## Films with (11-20) faces with a prescribed ionisation energy

Which of the 10 films with (11-20) faces has an ionisation energy of 5.916 eV, within 0.050 eV, is found by calculating candidates in turn with HSE06 in VASP. Previous calculations provide the band gap of all candidates. They are collected in the following table.

| candidate | crystal structure | film | band gap (eV) |
|---|---|---|---|
| BaMg2As2(11-20) | P-3m1 | 13.4 Å | 1.94 |
| MgTe(11-20) | NiAs type | 6.3 Å | 1.63 |
| AlBPN(11-20) | P3m1 | 9.5 Å | 2.42 |
| MgZn2P2(11-20) | P-3m1 | 9.8 Å | 1.28 |
| Zn4CdTeSe4(11-20) | R3m | 8.2 Å | 2.45 |
| AlBN2(11-20) | R3m | 4.3 Å | 2.34 |
| Ga4CdSb4S(11-20) | R3m | 4.3 Å | 1.81 |
| GaBN2(11-20) | P3m1 | 4.3 Å | 2.77 |
| Mg2Zn3TeSe4(11-20) | R3m | 8.2 Å | 2.96 |
| CsIBr2(11-20) | R-3m | 16.1 Å | 2.97 |

For films with (11-20) faces, earlier results indicate that the ionisation energy is mostly higher where the band gap is larger. The choice of candidates follows this trend.

1. Mg2Zn3TeSe4(11-20) is calculated first and gives 6.329 eV.
2. Since the value exceeds the target, we move to a smaller band gap and take AlBPN(11-20), whose band gap is 2.42 eV. The result is 5.471 eV.
3. Linear estimate: band gap about 2.70 eV. Nearest remaining candidate: GaBN2(11-20), 2.77 eV. Result: 5.879 eV.

This is the crystal that was looked for. The search took three runs.